The question is at which biaxial strain in the (0001) plane the minimum direct gap of YSc3Al3N7 (R3m) reaches 1.614 eV, within 0.020 eV. We answer it with vdW-DF-cx calculations in SIESTA 5.4.2. All structures come from a preceding relaxation carried out with PBEsol. Keep in mind that calculations are possible at 0, +1.2, +2.4 and +3.6 % and at no other settings.

Run 1 is made at 0 %. Result: 1.274 eV. Because the opening run was made at an extreme setting and already gave a value that is too low, the search can only move in one direction. We continue with +2.4 %, which yields 1.509 eV. Drawing a straight line through the last two results, we expect the target near +3.5 %. The closest setting we can use is +3.6 %. It gives 1.608 eV. That is close enough to the target, and no further run is needed.